For Ga2In3Sb5 (Cm), the goal is a transverse strain of 0.45 % within 0.06 %, and PET-MAD-S 1.6+D3(BJ) calculations in UPET are used to find the strain along [100] under uniaxial stress that achieves it. Because the runs could be performed only at -2.4, -1.2, +1.2 and +2.4 %, the search for the wanted value is restricted to these settings.

At −1.2 %, the initial run gives 0.28 %.

The value so far was too low. Because a crystal that is stretched in one direction usually shrinks across it, the next run used −2.4 %, which gave 0.57 %.

Although the results for the adjacent settings −2.4 % and −1.2 % enclose the target of 0.45 %, both lie outside the tolerance, so the search found no suitable setting. The closest is −2.4 %, with 0.57 %, and a straight-line estimate puts the crossing at about −1.9 %.